Which of the films with (100) faces reaches a target ionisation energy

We search among 11 films with (100) faces for one with an ionisation energy of 6.811 eV within 0.080 eV, computing one candidate at a time with HSE06 in VASP. The structures come from a prior relaxation with LDA. Before the search starts, we list the band gap of each candidate from earlier calculations.

```
candidate         crystal structure                    film  band gap (eV)
Bi2Se3(100)                    Pnma                   5.8 Å          1.531
BaBiClO2(100)                  Cmcm                   8.7 Å          2.490
Zr2Hf3O10(100)                    –  9 Å, Zr at the surface          4.471
Pb5SeS4(100)                 I4/mmm                   4.2 Å          2.333
In3SbAsP(100)                  Imm2                   6.5 Å          0.581
ScIn3Te2Se2(100)                  –  8 Å, Se at the surface          1.217
SiGe2(100)                   Pmn2_1         7.8 Å, H-capped          1.918
Hf3Sn2O10(100)                    –  9 Å, Sn at the surface          1.897
Sc2GeTe2Se2(100)               Imm2                   5.6 Å          1.112
GaInSb2(100)                 Pmn2_1                   6.6 Å          1.073
TiO2(100)                      C2/m                  17.3 Å          4.400
```

Earlier results for films with (100) faces show that those with a larger band gap mostly have a higher ionisation energy. This guides the choice of the next candidate.

1. We begin with TiO2(100) and find 8.493 eV.
2. This is too high, so we take a crystal with a smaller band gap next: Pb5SeS4(100), whose band gap is 2.333 eV. It gives 5.189 eV.
3. The result lies below the target. We move to a larger band gap and choose BaBiClO2(100) (2.490 eV), which yields 5.280 eV.

We end the search after three runs with no crystal found. Applied to the values obtained, the rule that guides the search requires a band gap between 2.490 eV and 4.400 eV. All untried candidates lie outside this window. The closest value is BaBiClO2(100)'s, 5.280 eV.